Task: find the biaxial strain in its plane at which the electron affinity of Bi2Te3 (single layer) reaches 4.579 eV, within 0.020 eV. Calculations with PBEsol in GPAW 26.7.0. Runs are available only at -1, -0.5, 0, +0.5 and +1 %.

First run at -0.5 % gives 4.359 eV. Below target, direction unknown from one point. Second run at -1 % gives 4.279 eV. A line through the last two results gives about +0.87 %. Nearest setting is +1 %, result 4.591 eV. That meets the tolerance. No further runs needed.